What strain along [010] under uniaxial stress gives Ga2AsP (Pmc2_1) a band gap of 0.692 eV, within 0.020 eV? PBE calculations in VASP 6.6.1 provide the answer. The choice is limited to 0, +1.2, +2.4 and +3.6 %, since runs are possible only there.

The search starts at +3.6 %, which gives 0.518 eV. Too low at the end of the range: the first run leaves only one side to search. Running +1.2 % next gives 0.743 eV. Since the results at +1.2 % and +3.6 % bracket the target, +2.4 % is tried next and gives 0.647 eV. Between +1.2 % and +2.4 % no further setting exists, although the target of 0.692 eV falls between their results. Neither is close enough. +2.4 % comes closest, at 0.647 eV, and a straight line through both results reaches the target at roughly +1.8 %.